# Tuning the density of SnO (P4/nmm) through the biaxial strain in the (001) plane

At which biaxial strain in the (001) plane does SnO (P4/nmm) reach a density of 6.46 g/cm³, within 0.01 g/cm³? This is answered with PBE+D3(BJ) calculations in the unnamed plane-wave code. Only the settings -2.25, -1.5, -0.75 and 0 % are available for calculation.

Starting at 0 %, the result is 6.38 g/cm³. The search has so far given a value that is too low. We used the fact that stretching a crystal usually lowers its density to choose the next setting. That setting is -1.5 %. The result is 6.52 g/cm³. A linear estimate from the last two runs places the target near -0.86 %. The run at -0.75 %, the nearest available setting, gives 6.45 g/cm³. This result matches the target of 6.46 g/cm³ within the tolerance. The search ends here, after three runs.